### Matching a desired minimum direct gap within crystals of space group R-3m

A crystal with a minimum direct gap of 2.106 eV, within 0.090 eV, is sought among 10 crystals of space group R-3m. One candidate at a time is calculated with HSE03 in the unnamed plane-wave code. The crystal structures had been relaxed beforehand with a different method, PBEsol. The mean atomic mass of each candidate is already known and is listed below.

```
candidate  mean atomic mass (u)
Sc2InBN4                     34
LiCoO2                       24
LuTlSe2                     134
ScTlSe2                     102
Pb2SeS                      131
Sc2AlInN4                    36
MgGeN2                       31
NaBiS2                       74
LiRhO2                       35
Mg3ZnO4                      25
```

Earlier results are available for crystals of space group R-3m. They show that the minimum direct gap mostly falls as the mean atomic mass rises, so a higher mean atomic mass points to a smaller minimum direct gap. This guides the selection.

The search starts with Sc2InBN4, which gives 2.978 eV. Too high a result calls for a higher mean atomic mass. The candidate Sc2AlInN4, at 36 u, gives 3.187 eV. Against expectation, the result for Sc2AlInN4 is further from the target. The mean atomic mass gives only a rough guide. Since the value is too high, ScTlSe2 is taken next for its higher mean atomic mass of 102 u. The result is 1.660 eV. A straight line through the last two results puts the target at a mean atomic mass of about 83 u. Of the remaining candidates, NaBiS2 comes nearest, with 74 u. It gives 2.121 eV. The crystal therefore meets the target. No further candidates were examined.